**A volume per atom to order: picking from crystals that contain vanadium**

One by one, 11 crystals that contain vanadium can be calculated with rev-vdW-DF2 in VASP 6.6.1. The question is which of them has a volume per atom of 18.9 Å³, within 0.6 Å³.

What is known in advance is the mean atomic mass of each candidate, given in the following table.

| candidate | structure | mean atomic mass (u) |
|---|---|---|
| VFeBr6 | R3 | 73 |
| V2Te3Se | P3m1 | 94 |
| Ta3VC4 | Pm-3m | 80 |
| VSe4 | C2/c | 73 |
| ZrVMoS6 | P3m1 | 48 |
| VS2 | R-3m | 38 |
| VMo3Te8 | P-6m2 | 113 |
| VSi3C4 | P3m1 | 23 |
| VMoTeSe3 | P3m1 | 85 |
| VCrCl2O2 | Pmm2 | 34 |
| VGe2Sb | P3m1 | 79 |

The search is guided by earlier results for crystals that contain vanadium, in which a higher mean atomic mass usually came with a larger volume per atom.

First up is V2Te3Se, which gives 23.9 Å³. The result lies above the target. We move to a crystal with a lower mean atomic mass, VFeBr6 (73 u), and get 26.4 Å³. Here the rule of thumb fails: VFeBr6 takes the result away from the target. Clearly the mean atomic mass is not the whole story, and the search goes on. Since the result is too high, the search turns to VCrCl2O2, whose mean atomic mass is lower at 34 u. Its result is 16.0 Å³. A straight-line estimate from the last two runs calls for a mean atomic mass of around 45 u. Next comes ZrVMoS6, the nearest remaining candidate at 48 u, which gives 18.7 Å³. That matches the target of 18.9 Å³ within the tolerance, so the search ends with this crystal.